For YF3 (ReO3 type), the goal is a lattice parameter a of 4.34 Å, with a tolerance of 0.04 Å. The setting to vary is the share of Y replaced by Al, and each run is a PBEsol calculation in VASP. The available runs cover 0, 25, 75 and 100 % and nothing in between.

At 100 %, the first calculation yields 3.61 Å.
With the first run at an extreme setting already falling short, the search can move in one direction only. It continues with 75 % and obtains 3.81 Å.
The last two results, joined by a straight line, suggest about 9 %. At 0 %, the nearest setting on offer, the value is 4.33 Å.
The value meets the target of 4.34 Å within the tolerance. The search is complete after three runs.